# Setting the in-plane stress of VC (rock salt) by varying the biaxial strain in the (001) plane

For VC (rock salt), we look for the biaxial strain in the (001) plane that brings the in-plane stress to −17.257 GPa, within 2.000 GPa. The runs are done with rev-vdW-DF2 in CP2K 2026.2. Runs can only be done at -2, -1, +1 and +2 %. Nothing in between is available.

We start at +1 % and obtain 7.082 GPa. The value so far is too high. Since more stretching needs more tensile stress, the next run moves to −1 %, which gives −8.003 GPa. From a linear estimate through the last two points, the target lies near −2.2 %. The closest available setting, −2 %, yields −17.058 GPa. This lies within the tolerance, and the search ends.